# Finding a wanted formation energy among crystals of three elements

This section looks for a formation energy of 0.48 eV/atom among 13 crystals of three elements, with a tolerance of 0.10 eV/atom. Calculations use r2SCAN in the unnamed plane-wave code and are done one by one. Earlier calculations provide the mean nearest-neighbour distance for all candidates. They are listed here.

| candidate | structure | mean nearest-neighbour distance (Å) |
|---|---|---|
| AlMoN2 | P3m1 | 1.9055 |
| Tl2PbO3 | Cmcm | 2.2529 |
| NiAgW2 | Pmmm | 2.5789 |
| CoRu5Sn6 | C2/m | 2.6629 |
| Ba3Lu2O6 | I4/mmm | 2.2637 |
| Ta2HgMo | Heusler | 2.8476 |
| LiAgF4 | P2_1/c | 1.9072 |
| NbV3Si4 | Pmmm | 2.5196 |
| Zn2HgSe3 | P1 | 2.4748 |
| BaMo3Se3 | P6_3/m | 2.7592 |
| Mg3Te2Se | P3m1 | 2.6835 |
| Sc3InN4 | Pmmm | 2.2500 |
| ScAl3O6 | R3 | 1.8826 |

The choice is guided by earlier results for crystals of three elements. In these, the formation energy is mostly higher where the mean nearest-neighbour distance is larger.

1. A first calculation on LiAgF4 gives -1.85 eV/atom.
2. The result falls short of the target. We move to NiAgW2, with a larger mean nearest-neighbour distance of 2.5789 Å, and get 0.54 eV/atom.

This crystal matches the target. No further candidates are needed.